## Biaxial strain in the (110) plane and the mean nearest-neighbour distance of FeNi2S4 (spinel)

At which biaxial strain in the (110) plane does the mean nearest-neighbour distance of FeNi2S4 (spinel) reach 2.1268 Å, within 0.0006 Å? Calculations with PBEsol in VASP 6.6.1 answer this. The available settings are -1.5, -1, -0.5 and 0 %. No others can be used.

A first run at 0 % gives 2.1353 Å. The current result is too high. Because stretching a crystal usually moves its atoms apart, the search turned to −0.5 %, which gave 2.1310 Å. Drawing a straight line through the last two results gives about −0.99 %. The run at −1 %, the nearest setting, yields 2.1272 Å. This meets the target of 2.1268 Å within the tolerance. The search ends after three runs.

The following table gives every run, in the order of calculation.

| strain (%) | mean nearest-neighbour distance (Å) |
|---|---|
| 0 | 2.1353 |
| −0.5 | 2.1310 |
| −1 | 2.1272 |